At which biaxial strain in the (001) plane does the volume per atom of Nb2WMo (Pmm2) reach 16.726 Å³, within 0.020 Å³? Calculations with PBE in VASP answer this. Runs could be performed at -1, 0, +1 and +2 % and at no other settings.

A first calculation at 0 % gives 16.890 Å³.

The value so far was too high. Since stretching a crystal usually gives it more volume, the next run moved to -1 %, which gave 16.739 Å³. That result is within the tolerance, and no further runs were needed.